PBE+D3(BJ) calculations in VASP are used to find the biaxial strain in the (0001) plane at which ZrSe2 (CdI2 type) has an in-plane stress of -2.049 GPa, to within 0.200 GPa. Runs are limited to -1.5, -0.75, +0.75 and +1.5 %.

First run at -0.75 %: -1.030 GPa.

So far the result is too high. Because more stretching needs more tensile stress, the search moves to -1.5 %. The result there is -1.920 GPa. That lies close enough to the target of -2.049 GPa, and the search stops here after two runs.